## Searching crystals of 5 elements for a wanted effective electron mass

We look for an effective electron mass of 1.3 mₑ, within 0.1 mₑ, among 10 crystals of 5 elements. The effective electron mass is calculated with RPBE in SIESTA 5.4.2, one candidate at a time.

First, the band gap of every candidate. Earlier calculations give these values:

| candidate | band gap (eV) |
|---|---|
| CsScWMoO8 (P3m1) | 3.62 |
| ZnCd3Sn2Se5S (P3m1) | 0.56 |
| ZnBe2Cd3Se5S (P3m1) | 0.81 |
| LiZrHfBiO6 (I-4) | 2.03 |
| Sr3ZrHfTiO9 (Amm2) | 2.49 |
| BaSrHfTiO6 (F-43m) | 2.37 |
| LiYZrHfO6 (I-4) | 3.86 |
| SrMgHfTiO6 (Pmmm) | 2.08 |
| KNaNbSbO6 (F-43m) | 1.57 |
| ZnBe3TeSe2S (Cm) | 1.86 |

To choose, we use what earlier results show for crystals of 5 elements. Those with a larger band gap mostly have a larger effective electron mass as well.

1. We begin with ZnBe3TeSe2S and get 0.3 mₑ.
2. Too low. The next candidate should have a larger band gap. We choose LiYZrHfO6, whose band gap is 3.86 eV, and get 1.3 mₑ.

So the search ends here, after two runs. This is the crystal we wanted.